Target for this search: a mean nearest-neighbour distance of 2.081 Å for Hf2TiVN4 (P4mm), within 0.001 Å, set by choosing the pressure. The runs are done with CHGNet 0.3.0 in the chgnet package. For now, the runs are limited to the settings 0, 2, 4 and 8 GPa.

The first run, at 0 GPa, gives 2.090 Å. So far the result is too high. It is known that pressure usually brings the atoms closer together. Following this, the search moves to 2 GPa and obtains 2.085 Å. Using a straight line through the two latest results gives about 3.6 GPa, and the run at 4 GPa, the nearest setting, gives 2.081 Å. This lies within the tolerance, so the search ends here.